Screening of films with (101) faces for a chosen ionisation energy

We seek, among 8 films with (101) faces, a crystal whose ionisation energy equals 5.8 eV to within 0.1 eV. Each candidate is computed in turn with PBEsol in VASP. From earlier calculations, the band gap of every candidate is already known and is given in the following table.

| candidate | crystal structure | film | band gap (eV) |
|---|---|---|---|
| HfO2(101) | P4_2/nmc | 8.8 Å | 4.2 |
| MgF2(101) | rutile | 12.8 Å | 6.1 |
| InTlTe2(101) | I4/mcm | 8.1 Å | 0.8 |
| HfGeO4(101) | I4_1/a | 13.2 Å | 3.4 |
| Ba3Sc2O6(101) | I4/mmm | 8.1 Å | 2.8 |
| SrCaF4(101) | P4/mmm | 9.7 Å | 6.5 |
| Ba3In2O6(101) | I4/mmm | 8.2 Å | 1.1 |
| RbIn3Au2Te6(101) | – | 8 Å, Au at the surface | 1.2 |

For films with (101) faces, earlier results show that a larger band gap mostly goes with a higher ionisation energy. This trend guides the choice of the next candidate.

Starting with MgF2(101) yields 8.4 eV. A smaller band gap is needed, and Ba3Sc2O6(101) (2.8 eV) is calculated next, returning 4.2 eV. Linear estimation from the latest pair suggests a band gap near 4.1 eV, so HfO2(101) (4.2 eV) is next, yielding 6.8 eV. Next comes HfGeO4(101), whose band gap of 3.4 eV is closest to the linear estimate of 3.7 eV. Its result is 6.2 eV. Combining the completed calculations with the search criterion places the band gap of the sought crystal between 2.8 eV and 3.4 eV. None of the untested candidates lies within this window. Among the crystals computed so far, HfGeO4(101) came closest, with 6.2 eV.